Using PBE in VASP 6.6.1, I calculated the substitution energy for one candidate at a time, to find which of 13 cadmium-doped crystals that contain phosphorus reaches 1.74 eV within 0.05 eV.

As a starting point, here are the changes in volume per atom of the candidates from earlier calculations.

```
candidate	crystal structure	defect	change in volume (%)
GaP	R3m	Cd-doped, +1.6% biaxial strain in the (111) plane, cell of 32 atoms	0.5
AlGa2PN2	Cm	Cd-doped, cell of 24 atoms	1.8
In3AsP2	P3m1	Cd-doped, cell of 24 atoms	-0.6
In4AsP3	R3m	Cd-doped, cell of 32 atoms	-0.2
GaInSbP	R3m	Cd-doped, cell of 28 atoms	0.1
AlIn2As2P	P3m1	Cd-doped, cell of 24 atoms	-0.3
Ga3SbAsP	P3m1	Cd-doped, cell of 24 atoms	0.9
Al3Ga3PN5	P3m1	Cd-doped, cell of 36 atoms	1.0
Al2AsP	P-4m2	Cd-doped, cell of 32 atoms	1.3
Al3As2P	Cm	Cd-doped, cell of 36 atoms	1.2
AlIn5P6	Pm	Cd-doped, cell of 24 atoms	-0.2
GaBP2	P-4m2	Cd-doped, cell of 32 atoms	1.0
GaIn2As2P	Imm2	Cd-doped, cell of 30 atoms	-0.7
```

To choose the next candidate, I relied on earlier results for cadmium-doped crystals that contain phosphorus: those with a larger change in volume per atom mostly show a higher substitution energy.

1. For Cd-doped GaIn2As2P, the first candidate, the result was 0.79 eV.
2. Since this falls short of the target, I turned to a crystal with a larger change in volume per atom, namely Cd-doped GaP (0.5 %), and obtained 1.37 eV.
3. From a linear estimate through the last two results, a change in volume per atom of about 1.3 % would be needed. The nearest candidate left was Cd-doped Al2AsP, at 1.3 %, giving 1.75 eV.

This crystal is therefore the one sought, found after three runs.